Which of the crystals of space group F-43m has the wanted band gap

Among 11 crystals of space group F-43m, we look for a band gap of 2.671 eV, within 0.200 eV. Calculations with PBE+U in the unnamed code handle one candidate at a time.

The mean nearest-neighbour distance of every candidate is known from previous calculations. Here they are.

| candidate | mean nearest-neighbour distance (Å) |
|---|---|
| CaYMg4 | 3.22 |
| SiGeO4 | 1.64 |
| CaMg4Sc | 3.17 |
| GeSnO4 | 1.77 |
| TiGeO4 | 1.76 |
| HfGeO4 | 1.78 |
| BaSrZrTiO6 | 2.18 |
| CaLaMg4 | 3.27 |
| TiSiO4 | 1.66 |
| ZrSiO4 | 1.69 |
| SnSiO4 | 1.67 |

The choice of candidates draws on a trend seen in crystals of space group F-43m. There, a larger mean nearest-neighbour distance mostly goes with a smaller band gap. The first calculation is for CaMg4Sc. It yields 0.000 eV. The result falls short. We turn to a crystal with a smaller mean nearest-neighbour distance: BaSrZrTiO6, at 2.18 Å. Its result is 2.704 eV. BaSrZrTiO6 meets the target with 2.704 eV. That took two runs.